This search determines the biaxial strain in the (100) plane that gives CoCuAu2 (C2/m) a mean nearest-neighbour distance of 2.6693 Å within 0.0010 Å. Each run is an EAM calculation in LAMMPS 22 Jul 2025. The available settings are limited to -1, 0, +1 and +2 %.

The search begins at 0 %, which gives 2.6772 Å.

This is above the target, and one run does not show which direction lowers it, so a second run is made at +2 %. It gives 2.6610 Å.

A straight line through the last two runs reaches the target at about +1.0 %. The nearest available setting is +1 %, which gives 2.6693 Å.

The result lies close enough to the target of 2.6693 Å, so no further run is needed.